### Finding the biaxial strain in the (010) plane that gives Al6GaP7 (Cm) a chosen density

At what biaxial strain in the (010) plane does the density of Al6GaP7 (Cm) come to 2.701 g/cm³, within 0.005 g/cm³? To answer this, we carried out MACE-MPA-0+D3(BJ) calculations with MACE 0.3.16. Only the settings -3, -2, -1 and 0 % are accessible in these calculations.

At -1 %, the first calculation yields 2.671 g/cm³. Our value is too low. We know that stretching a crystal usually lowers its density, so the next setting to try is -2 %, and it yields 2.703 g/cm³.

The result falls within the tolerance, which completes the search after two runs. If one interpolates between the runs, 2.701 g/cm³ is reached exactly at roughly -1.94 %.